In this example we had 11 crystals that contain indium and wanted to find one with a mean nearest-neighbour distance of 2.5839 Å, within 0.0100 Å. We calculated the mean nearest-neighbour distance with GFN1-xTB in tblite 0.8.0, one candidate at a time.

Before starting, we collected the known mean atomic mass of each candidate in a table.

\begin{tabular}{lrr}
\hline
candidate & structure & mean atomic mass (u) \\
\hline
AlGaIn2As4 & P3m1 & 78 \\
In5SbAs4 & Cm & 100 \\
Al3In2As2P3 & Cm & 55 \\
Al3Ga2InAsP5 & Cm & 47 \\
Ga4In4As3P5 & Amm2 & 70 \\
Ga2InAs3 & C222\_1 & 80 \\
Al3InAs2P2 & Fmm2 & 51 \\
Al2GaIn2P5 & Pm & 51 \\
Al3InAs2P2 & Pm & 51 \\
In7As3P4 & Cm & 82 \\
In7Sb2As4P & R3m & 98 \\
\hline
\end{tabular}

From earlier results we knew that, for crystals that contain indium, the mean nearest-neighbour distance mostly rose with the mean atomic mass. So when we needed a larger mean nearest-neighbour distance, we looked at candidates with a higher mean atomic mass.

As the first candidate we took Ga2InAs3. The result was 2.4753 Å. The result was below the target. We therefore picked In5SbAs4, with a higher mean atomic mass of 100 u, and got 2.6522 Å. A straight line through the last two results put the target at a mean atomic mass of about 92 u. Of the candidates left, In7Sb2As4P came nearest (98 u), and it gave 2.6475 Å. Too high. We moved to a crystal with a lower mean atomic mass and chose In7As3P4, at 82 u. Its result was 2.5896 Å. Since this matched the target of 2.5839 Å closely enough, we had found the crystal we wanted.